The target is a density of states near the Fermi level of 0.462 states/eV per atom for WMoSi4 (Cmmm), with a tolerance of 0.010 states/eV per atom. We vary the thickness of a film with (100) faces and calculate each setting with PBE in GPAW. Keep in mind that calculations can be run only at 4.6, 6.8, 9.1 and 11.4 Å, so the answer has to be one of these settings.

Our starting point is 9.1 Å, which gives 0.483 states/eV per atom. Since the result is too high and the direction is not yet known, a second run follows at 11.4 Å, giving 0.458 states/eV per atom. This is within the tolerance, so the search ends here.